**Search for a target density of states near the Fermi level among films that contain hafnium**

The search seeks, among 12 films that contain hafnium, one with a density of states near the Fermi level of 0.472 states/eV per atom to within 0.020 states/eV per atom, calculating each candidate in turn with PBEsol in GPAW. The mean nearest-neighbour distance of each candidate, known from earlier calculations, is listed below.

```
candidate,crystal structure,film,mean nearest-neighbour distance (Å)
HfCo(110),CsCl type,13.2 Å,2.624
Hf2TaC3(001),I4/mmm,6.8 Å,2.219
ZrHf2C3(001),Immm,9.8 Å,2.224
HfTiSi4(110),F222,4.2 Å,2.460
HfC(001),rock salt,16.1 Å,2.271
ZrHfSe4(11-20),R-3m,7.4 Å,2.624
HfSi2(001),Cmcm,7.3 Å,2.514
ZrHfCo4Si4(010),C2/m,7.4 Å,2.322
ZrHfC2(11-20),R-3m,9.8 Å,2.220
HfTiSi2(010),P2_1/m,5.5 Å,2.484
HfTi2Nb3C6(100),C2/m,19.9 Å,2.155
HfTiC2(110),P4/mmm,8.9 Å,2.175
```

Candidates are selected according to a trend among films that contain hafnium: earlier results show that a larger mean nearest-neighbour distance mostly goes with a higher density of states near the Fermi level.

For HfTiSi2(010), the first candidate, the density of states near the Fermi level comes out as 0.522 states/eV per atom. To lower the result, HfTiSi4(110), with a smaller mean nearest-neighbour distance of 2.460 Å, is calculated next: 0.478 states/eV per atom. This meets the target of 0.472 states/eV per atom within the tolerance, so the crystal is the one looked for.